For NbNiSi (half-Heusler), the goal is a minimum optical phonon frequency of 272.56 cm⁻¹ within 0.80 cm⁻¹, and PET-OMAD-S calculations in UPET are used to find the pressure that achieves it. Only the settings 0, 1.5, 3, 4.5 and 6 GPa were available for the calculations, and any answer must be drawn from them.

The first run, at 3 GPa, gives 264.84 cm⁻¹. The result lies below the target, and with only one run the direction is unknown, so a second run follows at 0 GPa, giving 256.50 cm⁻¹. A straight line through the last two runs reaches the target at about 5.8 GPa. The nearest available setting is 6 GPa, which gives 272.57 cm⁻¹. That is close enough to the target of 272.56 cm⁻¹, and the search is complete after three runs.